Calculations with PET-OMat-S in UPET 0.3.1 were used to determine at which biaxial strain in the (001) plane the in-plane stress of KNaLi2Se2 (P4mm) comes to -0.414 GPa, within 0.070 GPa. Runs are available at -2, -1, +1 and +2 % and at no other settings, which means the setting in question can only be one of these.

Starting at -2 %, the calculation gives -0.763 GPa. It is known that more stretching needs more tensile stress. With the current value too low, this pointed the search toward -1 %, and the run there gave -0.412 GPa. With -0.412 GPa at -1 %, the target of -0.414 GPa is met, after two runs in total.